Which of 12 crystals that contain bromine has a transverse speed of sound of 1.80 km/s, within 0.05 km/s? The transverse speed of sound is determined for one candidate at a time with UPET using PET-MAD-S 1.6+D3(BJ). Earlier calculations provide the volume per atom for every candidate, as summarised below.

| candidate | structure | volume per atom (Å³) |
|---|---|---|
| MgSnPbBr6 | P312 | 31.5 |
| Li5Br2Cl3 | R-3m | 17.7 |
| La2BrCl5 | Pm | 27.0 |
| Rb2Ca2BrCl5 | Cmmm | 31.3 |
| CsSnBr3 | cubic perovskite | 38.8 |
| K2Ca2BrCl5 | Cmmm | 31.2 |
| MgPb2Br6 | P-31m | 32.0 |
| La2Br5Cl | Pm | 30.0 |
| MgSn2Br6 | P-31m | 31.0 |
| CuAg3Br4 | P-43m | 27.6 |
| Ba3CaBr8 | Pm-3m | 35.5 |
| Ca4CBr4 | I4/mmm | 24.3 |

For crystals that contain bromine, earlier results show that the volume per atom and the transverse speed of sound mostly move in opposite directions, with a larger volume per atom usually coinciding with a lower transverse speed of sound, and the search made use of this.

MgPb2Br6 is taken as the first candidate and yields 1.58 km/s. As the result falls short of the target, the search turns to a crystal with a smaller volume per atom, namely La2Br5Cl (30.0 Å³), and obtains 1.83 km/s. This value matches the target of 1.80 km/s within the tolerance, so this crystal is the one sought.